For PtBiTe (P2_13), which biaxial strain in the (001) plane gives a density of 11.47 g/cm³, within 0.01 g/cm³? We answer this with calculations in SevenNet 0.13.0, using SevenNet-0. Only the settings -0.5, 0, +0.5 and +1 % are available for calculation.

The first run, at 0 %, gives 11.44 g/cm³.
The current value is too low. It is known that stretching a crystal usually lowers its density, so the appropriate next step is −0.5 %, for which the value is 11.48 g/cm³.
The value lies inside the tolerance, so the search finishes with two runs.